**Finding a suitable Young's modulus among crystals of space group P2_13**

Using PET-MAD-S 1.6 in UPET 0.3.1, we calculate the Young's modulus of 10 crystals of space group P2_13 one at a time until one reaches 50.7 GPa, within 5.0 GPa.

The volume per atom of every candidate is already known from earlier calculations and is collected below.

```
candidate  volume per atom (Å³)
RuSi                      13.12
PdSi                      14.15
PtSbAs                    20.62
RuGe                      14.44
OsPb                      18.94
BeAu                      12.98
NiSi                      11.17
BaPtPb                    32.44
CoSi                      10.49
BaPtSn                    30.52
```

Among crystals of space group P2_13, a larger volume per atom has mostly gone together with a lower Young's modulus in earlier results, and the search makes use of this. A first calculation on PdSi yields 60.3 GPa. Since the value is too high, we move to a crystal with a larger volume per atom, namely RuGe at 14.44 Å³. Its result is 173.9 GPa. Contrary to the expected tendency, RuGe lies further from the target. The volume per atom alone does not decide the outcome, and we continue. Since the value is too high, we move to a crystal with a larger volume per atom, namely BaPtSn at 30.52 Å³. Its result is 46.1 GPa. That crystal meets the target within the tolerance, so the search concludes here, having taken three runs.